### Determination of the biaxial strain in the (010) plane at which MgPb2Se2S (Immm) attains a specified mean nearest-neighbour distance

For MgPb2Se2S (Immm), the biaxial strain in the (010) plane is to be found at which the mean nearest-neighbour distance equals 2.8585 Å within 0.0030 Å. Runs are made with MACE-MPA-0 in MACE 0.3.16. Calculations are available only at the settings 0, +1, +2 and +3 %.

The search is begun at 0 %, where 2.8351 Å is found.

The current value being too low, the next setting is taken on the side indicated by the fact that stretching a crystal usually moves its atoms apart. At +1 %, 2.8594 Å is found.

The target of 2.8585 Å is thus reached at +1 %, with 2.8594 Å.